## Search for a target volume per atom among crystals that contain manganese

The search looks among 12 crystals that contain manganese for one with a volume per atom of 17.85 Å³, within 0.30 Å³. Candidates are calculated one by one with r2SCAN in VASP 6.6.1. The mean atomic mass is already known for each candidate:

\begin{tabular}{lr}
\hline
candidate & mean atomic mass (u) \\
\hline
CaMnO3 (P6\_3/mmc) & 28.60 \\
Sr3HfMn2O9 (P4/mmm) & 46.35 \\
Cs2MnF6 (Fm-3m) & 48.31 \\
MnSe2O6 (P2\_1/c) & 34.32 \\
MnPtSn (half-Heusler) & 122.91 \\
Ti3TaMn4 (C2/m) & 68.04 \\
MnPtAs (half-Heusler) & 108.31 \\
MnPt2Sn (Heusler) & 140.95 \\
Mn2Zn4FePt (Pmmm) & 77.79 \\
MnFeNi3Pd3 (P4mm) & 75.77 \\
MgMn6Sn6 (P6/mmm) & 82.01 \\
Li7Mn4CoO12 (C2) & 21.64 \\
\hline
\end{tabular}

The choice among crystals that contain manganese is guided by earlier results. Within crystals that contain manganese, a higher mean atomic mass mostly comes with a larger volume per atom.

A first calculation for Mn2Zn4FePt yields 13.79 Å³.

Too low, so the search moves to a higher mean atomic mass. MnPtSn, with 122.91 u, gives 19.95 Å³.

Linear estimation places the target at a mean atomic mass near 107.53 u. Among the candidates left, MnPtAs lies nearest, at 108.31 u, and its result is 17.94 Å³.

This is the crystal sought. The search took three runs.